Reaching a set mean nearest-neighbour distance in BaSr2Sn3O9 (P4/mmm) by varying the biaxial strain in the (001) plane

I looked for the biaxial strain in the (001) plane at which the mean nearest-neighbour distance of BaSr2Sn3O9 (P4/mmm) hits 2.2131 Å (tolerance 0.0010 Å), using rigid-ion Morse in LAMMPS. Runs are only available at -1.6, -0.8, 0, +0.8 and +1.6 %.

Starting at -1.6 %: 2.1884 Å. The value is too low, and since stretching a crystal usually moves its atoms apart, the next run uses -0.8 %. It gives 2.2005 Å. A straight line through the last two runs reaches the target at about +0.03 %. The nearest available setting is 0 %, which gives 2.2078 Å. A linear estimate from the last two runs points to about +0.58 %, so I ran the nearest setting, +0.8 %: 2.2125 Å. This is within the tolerance, and the search is done.